The aim was to find which of 9 crystals that contain selenium had a mean nearest-neighbour distance of 2.548 Å, within 0.020 Å. The mean nearest-neighbour distance was calculated for one candidate at a time with r2SCAN+rVV10 in VASP. The mean atomic mass of each candidate was already known and is listed below.

| candidate | structure | mean atomic mass (u) |
|---|---|---|
| HgSnSe2 | P-6m2 | 119.3 |
| Ga4Tl4Se7S | Pm | 105.1 |
| Mo2TeSeS2 | P3m1 | 77.1 |
| Ge4Sn4Se7S | P1 | 84.4 |
| SnSe2 | I4/mcm | 92.2 |
| SnTeSe | R3m | 108.4 |
| WSn2Se3S3 | P3m1 | 83.8 |
| NiPSe3 | R-3 | 65.3 |
| Pb4Se3S | Pmm2 | 137.2 |

The choice was guided by earlier results for crystals that contain selenium, in which a higher mean atomic mass mostly went with a larger mean nearest-neighbour distance. The search began with SnSe2, which gave 2.629 Å. Too high, so the search moved to a lower mean atomic mass, choosing WSn2Se3S3 at 83.8 u. It gave 2.574 Å. By a straight line through the last two points, the target lay at a mean atomic mass of about 79.8 u. Among the remaining candidates Mo2TeSeS2 was nearest (77.1 u) and gave 2.487 Å. No untried candidate was found with a mean atomic mass between 77.1 u and 83.8 u, the range in which the results and the search rule placed the wanted crystal. The nearest value recorded was 2.574 Å, for WSn2Se3S3. The search was closed at that point.